**The formation energy of crystals of space group P6/mmm and the choice of a suitable crystal**

Using PBEsol in ABINIT 10.8.3, the formation energy is calculated for one candidate after another, in order to find which of 10 crystals of space group P6/mmm reaches -0.72 eV/atom within 0.03 eV/atom. Earlier calculations give the following values of volume per atom for the candidates.

```
candidate,volume per atom (Å³)
LuB2,10.8
ScB2,9.8
YB2,11.8
Ta4Al3,16.3
MgB2,9.5
CaSi2,19.7
TiB2,8.4
NbB2,9.1
HfSi2,16.0
Nb4Al3,16.5
```

The choice is guided by earlier results for crystals of space group P6/mmm: where the volume per atom is larger, the formation energy is mostly higher as well. The search begins with MgB2. Its formation energy is calculated to be -0.13 eV/atom. The value is too high. Taking TiB2 next, whose volume per atom is 8.4 Å³ and thus smaller, gives -1.13 eV/atom. The last two results suggest, by a linear estimate, a volume per atom of about 8.9 Å³. NbB2 is closest among those left, at 9.1 Å³. It yields -0.79 eV/atom. Since the required volume per atom should lie between 9.1 Å³ and 9.5 Å³, as the results and the guiding rule indicate, and since no untried candidate has a volume per atom in that interval, the search closes without a result. The closest value found was NbB2's, -0.79 eV/atom.